## Finding the number of layers at which SnS2 (CdI2 type) reaches a given band gap

For SnS2 (CdI2 type), a band gap of 1.30 eV is wanted, with a tolerance of 0.01 eV. The number of layers is changed from run to run, and the band gap is calculated each time with LDA in GPAW. For the relaxation of the crystal structures, which was done before these calculations, PBE+D3(BJ) had been used. For this question, the settings at which runs can be carried out are 1, 2, 3 and 4 layers, and no others.

First, the calculation is run at 2 layers, giving 1.34 eV. Here the result lies too high. To find out which way to go, a second run is needed, and it is made at 1 layer. A value of 1.40 eV is obtained. Since the last step went the wrong way, a setting on the other side is tried next: 4 layers. This gives 1.23 eV. Since the target falls between the values found at 2 layers and 4 layers, a setting between them is chosen next: 3 layers. This gives 1.31 eV. This is within the tolerance, so the search is complete.